Among 11 crystals of four elements, the aim was to find one with a Young's modulus of 214.3 GPa, within 7.0 GPa. Each candidate was calculated separately with PET-OMat-S in UPET.

For each candidate, the volume per atom was known from earlier calculations. The values were as follows.

```
candidate           volume per atom (Å³)
ZrTiPdSi3 (Amm2)                  16.044
GaB2PN2 (I-4m2)                    9.740
Co2CuAuSn2 (P-3m1)                15.442
MnAl2RePb2 (P-4m2)                19.882
GaBSbAs (Pmm2)                    21.120
CaFe2AsP (I4mm)                   15.540
ZnHg2SeS2 (Imm2)                  25.704
Sc2AlGaO6 (R3)                    10.649
TaAlCoNi (P4mm)                   13.005
MgZnCd2Te4 (Ama2)                 34.123
Sr2MnFeO6 (P4/mmm)                11.813
```

Since earlier results for crystals of four elements mostly paired a larger volume per atom with a lower Young's modulus, this was used to decide which candidate to try.

1. The first calculation was for GaBSbAs, and the result was 99.8 GPa.
2. Since the result was below the target, I moved to a smaller volume per atom and took Sr2MnFeO6 (11.813 Å³). This gave 209.0 GPa.

This identified the crystal that had been sought, so no more candidates were checked.